This section searches for the shear strain between [1-100] and [11-20] that gives ZrRuSi (P-62m) a mean nearest-neighbour distance of 2.548 Å, within 0.001 Å, using PET-OMAD-S in UPET. Calculations are available only at the following settings: 0, +2.25, +4.5 and +6.75 %.

At 0 %, the first calculation gives 2.561 Å. With the first result too high and the first setting already at the edge of the range, there is only one direction left to search. Running +4.5 % next gives 2.548 Å. This meets the target within the tolerance, and the search is complete after two runs.